## Pressure as a means of fixing the Fermi velocity of LaZn2 (P6/mmm)

This experiment determines, with PW91 in GPAW, the pressure at which LaZn2 (P6/mmm) has a Fermi velocity within 0.030 ×10⁵ m/s of 4.441 ×10⁵ m/s. Geometries were taken from a prior relaxation with PBEsol. The available settings are limited to 0, 1, 2, 3 and 4 GPa, and each run uses one of these.

First setting: 0 GPa. Result: 4.006 ×10⁵ m/s.

Since the result at the extreme setting was already too low, the search continues on the one remaining side with 1 GPa, which gives 4.183 ×10⁵ m/s.

On a linear estimate the target lies at about 2.5 GPa. Of the settings available, 2 GPa is nearest. It gives 4.329 ×10⁵ m/s.

Drawing a straight line through the two latest results puts the target near 2.8 GPa, so the next run is at 3 GPa. It gives 4.461 ×10⁵ m/s.

The result agrees with the target of 4.441 ×10⁵ m/s to within the tolerance, so the search is complete after four runs.